We're searching for the strain along [100] under uniaxial stress that gives W2MoO9 (Cmmm) a minimum direct gap of 1.000 eV, plus or minus 0.008 eV, by running PBE in CP2K 2026.2 at several settings. Runs exist for -2, -1, 0, +1 and +2 %. Those are the only settings we can pick from.

We start at 0 % and get 0.944 eV. We're below the target, and from one run we can't see which way to go. The next run, at +2 %, gives 0.841 eV. A linear estimate from the last two points puts the target near -1.1 %. So we go to -1 %, the closest available setting, and get 0.981 eV.

We're closer but still short of the target, so we go on to -2 %. That gives 1.003 eV. This result is within the tolerance, which ends the search. For exactly 1.000 eV, interpolation between the runs gives a setting of about -1.86 %.